Determination of the share of V replaced by Cr at which V (bcc) attains a target mean nearest-neighbour distance

The share of V replaced by Cr at which the mean nearest-neighbour distance of V (bcc) reaches 2.589 Å, within 0.007 Å, was sought by calculations at the r2SCAN level with VASP. No runs can be carried out except at 0, 25, 50, 75 and 100 %.

The starting point was 50 %, for which 2.507 Å was found. With the value below the target and only one run available, a second point was required. At 75 %, 2.473 Å was obtained. The last step led away from the target. Accordingly, the next calculation was performed at 25 %, on the other side, yielding 2.544 Å. The direction of the last step was correct, but a larger change was required. At 0 %, 2.586 Å was obtained. This lies within the tolerance, and the search is ended.